Dependence of the band gap of SiGeO4 (P2_1/c) on strain along [001] under uniaxial stress

For SiGeO4 (P2_1/c), we seek the strain along [001] under uniaxial stress at which the band gap comes to 2.611 eV within 0.006 eV, using PBE calculations in VASP. Calculations are available only at -1, 0, +1 and +2 %, so the answer must be chosen from these settings.

Starting at 0 % gives 2.648 eV.

The result lies above the target, but one run cannot tell which way the setting should move. A run at +1 % gives 2.607 eV. This agrees with the target of 2.611 eV within the tolerance, so the search ends after two runs.